Tuning of the band gap of GaN (wurtzite) by thickness of a film with (11-20) faces

For GaN (wurtzite), the thickness of a film with (11-20) faces giving a band gap of 3.290 eV within 0.030 eV is located with PBE0@PBE calculations in GPAW. All structures had been relaxed with PBEsol before the values were calculated. Only 4.8, 8, 11.1 and 14.3 Å are supported as settings for new runs.

A first run is made at 14.3 Å, giving 3.805 eV. A result above the target was obtained at the very first setting, which lay at one end of the range. Only one direction was therefore left open, and 11.1 Å was run next, giving 3.782 eV. Not far enough yet. The next run is made further on, at 4.8 Å, and gives 3.280 eV. The target of 3.290 eV is thus met within the tolerance, and the search is concluded after three runs.